## Target maximum zone-centre phonon frequency without LO shift in crystals that contain magnesium

Target: a maximum zone-centre phonon frequency without LO shift of 548.85 cm⁻¹, within 20.00 cm⁻¹. Candidates: 10 crystals that contain magnesium. Method: SevenNet-0 in SevenNet 0.13.0, one candidate at a time. The table lists the bulk modulus of each candidate from earlier calculations.

| candidate | structure | bulk modulus (GPa) |
|---|---|---|
| Mg3P2 | P-3m1 | 67.5 |
| MgAg | CsCl type | 59.1 |
| Mg4GeSnO8 | P3m1 | 100.1 |
| MgTaO3 | cubic perovskite | 198.1 |
| Mg3Zn2CdO6 | Cm | 115.1 |
| Mg2CuAgAs2 | P-4m2 | 76.4 |
| Ba3CaMg2B3O9F3 | R3 | 73.6 |
| MgZnSn2O6 | R3 | 143.0 |
| Mg4SiSnO8 | F-43m | 143.6 |
| Mg3CdCu4O8 | Amm2 | 91.8 |

In earlier results for crystals that contain magnesium, the bulk modulus and the maximum zone-centre phonon frequency without LO shift mostly rise together. A higher bulk modulus points to a higher maximum zone-centre phonon frequency without LO shift. This guides the search.

The search begins with Mg2CuAgAs2, which gives 228.85 cm⁻¹.

The result is below the target. Next is Mg3Zn2CdO6, whose bulk modulus is higher, at 115.1 GPa. It gives 557.89 cm⁻¹.

This crystal meets the target of 548.85 cm⁻¹. The search ends here.